Finding a target shear modulus among crystals of space group Pmm2 that contain carbon

This search goes through 11 crystals of space group Pmm2 that contain carbon to find one with a shear modulus of 31.46 GPa within 5.00 GPa. Candidates are calculated one by one using PET-OMat-S in UPET.

The table below lists the formation energy of each candidate, taken from earlier calculations.

| candidate | formation energy (eV/atom) |
|---|---|
| Si5Ge2PbC4 | 0.41 |
| LaYNi2C4 | −0.34 |
| Ta2Nb2CN2 | −0.84 |
| TaWSiC | −0.04 |
| HfSi5Ge2C4 | 0.13 |
| TaNbC2 | −0.19 |
| Zr3HfC2N2 | −1.43 |
| TiWSiC | −0.18 |
| Ta3NbC4 | −0.21 |
| Si3Sn4C | 0.42 |
| TaWCN | −0.66 |

Among crystals of space group Pmm2 that contain carbon, a higher formation energy mostly goes with a lower shear modulus, according to earlier results. That helps us decide which candidate to try. The search begins with Ta3NbC4. Its shear modulus is 113.99 GPa. Since the result is too high, the next candidate should have a higher formation energy. We take Si3Sn4C (0.42 eV/atom) and get 31.61 GPa. This crystal meets the target of 31.46 GPa within the tolerance, so we stop after two runs.